Among 11 crystals of space group I-4m2, I searched for one with an elastic constant C33 within 10.0 GPa of 145.9 GPa, calculating the candidates one at a time with SevenNet-0 in SevenNet.

The following table shows, for every candidate, the formation energy known from earlier calculations.

```
candidate,formation energy (eV/atom)
ZrVRuSi2,-0.716
In5As2P3,-0.218
Zr2SiGeO8,-2.813
CaMnFeP2,-0.832
Ti2SiGeO8,-2.500
ZrCoNiSi2,-0.819
MgZn4O5,-1.702
Zn4CdS5,-0.769
Hf2SiGeO8,-2.920
HfTiCN,-1.401
Mg3Se2S,-1.304
```

I relied on a trend seen in earlier results for crystals of space group I-4m2: where the formation energy is higher, the elastic constant C33 mostly falls. The first candidate is Mg3Se2S, and its elastic constant C33 comes out as 66.4 GPa. The result lies below the target, so the next candidate was MgZn4O5, with a lower formation energy of -1.702 eV/atom. Its result is 147.5 GPa. This is the crystal sought, with a value that matches 145.9 GPa within the tolerance.